# Selecting a crystal with a prescribed formation energy from crystals of three elements

Among 11 crystals of three elements, the aim is to find one whose formation energy equals -1.054 eV/atom to within 0.080 eV/atom. Candidates are calculated one after another with WC in SIESTA. The volume per atom of the candidates, as obtained in earlier calculations, is summarised in the following table.

| candidate | volume per atom (Å³) |
|---|---|
| BaSrF4 (P4/mmm) | 17.8 |
| Mg2Mn3O8 (C2/m) | 10.1 |
| Cd2TeSe (P4/mmm) | 25.0 |
| HfNb7N8 (P2/m) | 10.8 |
| Cd4TeSe3 (Pmm2) | 29.8 |
| InAlSb2 (R3m) | 32.3 |
| InTl2Cl3 (Cmmm) | 26.5 |
| GaAlAs2 (Pmc2_1) | 23.2 |
| Nb7MoN8 (P2/m) | 10.6 |
| MgZn2S3 (I-4m2) | 20.7 |
| AlCuSe2 (Pmn2_1) | 22.0 |

For crystals of three elements, earlier results indicate that the volume per atom and the formation energy mostly rise together: a larger volume per atom tends to accompany a higher formation energy. The choice of candidates follows this. Starting with Cd2TeSe, the formation energy is found to be -0.344 eV/atom. This result is too high, so the next candidate has a smaller volume per atom: MgZn2S3, with 20.7 Å³. It gives -1.026 eV/atom. This crystal matches the target -1.054 eV/atom, so the search stops here after two runs.